Picking one of the crystals of space group Amm2 to match a density of states near the Fermi level

Target: density of states near the Fermi level equal to 0.77 states/eV per atom within 0.02 states/eV per atom, among 9 crystals of space group Amm2. Method LDA, code SIESTA 5.4.2, one candidate per run. Earlier calculations give the following volumes per atom for the candidates:

```
candidate,volume per atom (Å³)
TiVSi4,13.06
Co3Ni3W2,11.04
TiNbAl4,15.31
TiTaSi4,13.97
AgSbPCl,20.64
Ni2Ir4Ge3,13.28
SnPbSbH,22.36
Ni2Ru,11.21
TiNbSi4,14.03
```

For crystals of space group Amm2, previous results show a trend: larger volume per atom, mostly lower density of states near the Fermi level. The choice of candidates follows it.

The calculated density of states near the Fermi level of TiNbSi4, the first candidate, is 0.41 states/eV per atom.

Below target, so the next candidate has a smaller volume per atom: Co3Ni3W2 at 11.04 Å³. It gives 0.76 states/eV per atom.

That is close enough to 0.77 states/eV per atom to be within the tolerance, so this crystal is the one sought.